Among 12 sheets that contain niobium, we want the one whose work function lies within 0.04 eV of 5.81 eV. We calculate the work function for one candidate at a time with r2SCAN, using VASP 6.6.1. Earlier calculations give the following values of mean nearest-neighbour distance for the candidates:

```
candidate  mean nearest-neighbour distance (Å)
Nb2PdTe6                                 2.722
Hf3NbSe8                                 2.640
NbSnTe4                                  2.840
TiNbMoS6                                 2.422
Nb2CS2                                   2.339
NbTe2                                    2.811
Nb2PdSe6                                 2.531
Nb2PdS6                                  2.403
Nb2Te3S                                  2.618
NbMoS4                                   2.425
NbWMoSe6                                 2.545
NbTeSe                                   2.672
```

For sheets that contain niobium, previous results indicate that the work function mostly falls as the mean nearest-neighbour distance rises: a larger mean nearest-neighbour distance tends to mean a smaller work function. The choice of candidate follows this trend.

Starting with NbTe2, we obtain 5.17 eV.

Too low. We move to a crystal with a smaller mean nearest-neighbour distance, namely Nb2PdSe6 (2.531 Å), which gives 5.33 eV.

That is below the target, so the next candidate should have a smaller mean nearest-neighbour distance: Nb2CS2, whose mean nearest-neighbour distance is 2.339 Å. It gives 5.81 eV.

This crystal meets the target of 5.81 eV within the tolerance, so it is the one we were looking for, found after three runs.